Among 16 crystals of four elements, one with an elastic constant C13 of 29.11 GPa to within 4.00 GPa is sought. Each candidate in turn is calculated with MACE-MPA-0+D3(BJ) in MACE. From earlier calculations, the formation energies of the candidates are as follows.

```
candidate     structure  formation energy (eV/atom)
TiSnPb2O6        P4/mmm                       −2.05
Mg4NbAlO8           I-4                       −2.83
MgZn3CdSe5          R3m                       −0.76
Mg2SiGeN4           I-4                       −1.04
Zn3Cd2HgS6         P3m1                       −0.66
Sr2ZrPbO6        P4/mmm                       −2.65
AlInCu2O4         P-3m1                       −1.65
HfZn2SnO6            R3                       −2.30
Lu2GaInSe6        P-6m2                       −1.07
Al4GaInN6          P3m1                       −1.10
Sb3AsTe5S           R3m                       −0.13
ScAlB2N4          P-42m                       −0.96
Ca2SiGeN4           I-4                       −1.14
Mg2Hg4Te3Se3       P3m1                       −0.42
ZrAl2PbO6        P4/mmm                       −2.71
Cd3Hg2SeS4          R3m                       −0.47
```

Among crystals of four elements, a higher formation energy has mostly gone together with a lower elastic constant C13 in earlier results, and the choice of candidates follows this trend.

First, MgZn3CdSe5 is calculated. Its elastic constant C13 comes out as 35.98 GPa.

The value exceeds the target, so the search moves to a higher formation energy, taking Zn3Cd2HgS6 (−0.66 eV/atom). Its result is 44.32 GPa.

The rule of thumb fails for Zn3Cd2HgS6, whose result lies further from the target. Other things besides the formation energy matter, and the search continues. Since the value is too high, Cd3Hg2SeS4 is chosen next for its higher formation energy of −0.47 eV/atom. It yields 39.50 GPa.

This is too high, so a crystal with a higher formation energy comes next: Sb3AsTe5S, with a formation energy of −0.13 eV/atom. It gives 33.05 GPa.

This crystal meets the target, and the search ends after four runs.